The question was at which biaxial strain in the (001) plane the minimum direct gap of AlAs (zinc blende) would reach 1.815 eV, within 0.009 eV. Calculations with PBE in VASP were used to answer it. Only the settings -1, -0.5, 0, +0.5 and +1 % were open to calculation.

The value obtained in the first run, at 0 %, was 1.765 eV. As the result lay below the target and the direction was not yet known, a second run was made at -0.5 %. This gave 1.790 eV. A straight line through the last two runs reached the target at about -1.00 %. The nearest available setting was -1 %, which gave 1.813 eV. Since the value was within the tolerance, the search concluded, having required three runs in all.